**A search over the pressure for a given lattice parameter a of CrW3O12 (Cm)**

For CrW3O12 (Cm), the question was which pressure would bring the lattice parameter a to 10.33 Å, within 0.01 Å. Runs with r2SCAN in VASP 6.6.1 were made to settle it. Only 5, 10, 15 and 20 GPa were open to calculation, so the answer had to be chosen from among these values.

We began at 5 GPa and obtained 10.50 Å. The result so far was too high. Since pressure usually shortens the lattice parameters, the next run used 10 GPa, which gave 10.42 Å. The linear estimate from the last two runs was about 15.6 GPa. The closest setting available was 15 GPa, and it gave 10.33 Å. This was within the tolerance of the target, and the search ended after three runs.